## Searching crystals of space group R-3m that contain tellurium for a target Grüneisen parameter

The aim is to find, among 9 crystals of space group R-3m that contain tellurium, one with a Grüneisen parameter of 1.972 (tolerance 0.040). Each candidate is calculated in turn with PET-OMAD-S in UPET.

Each candidate's formation energy, from earlier calculations:

| candidate | formation energy (eV/atom) |
|---|---|
| TlSbTe2 | −0.20 |
| CsYTe2 | −1.41 |
| AgSbTe2 | −0.08 |
| CdPb3Te4 | −0.34 |
| LiYTe2 | −1.32 |
| AgBiTe2 | −0.14 |
| KYTe2 | −1.40 |
| NaSbTe2 | −0.43 |
| LiSbTe2 | −0.44 |

Among crystals of space group R-3m that contain tellurium, a higher formation energy has mostly gone with a larger Grüneisen parameter in earlier results. The choice follows this. First up is CdPb3Te4: 2.191. Above the target, hence LiSbTe2 next, whose formation energy of −0.44 eV/atom is lower. Result: 1.998. This lies close enough to the target of 1.972, which makes this crystal the answer.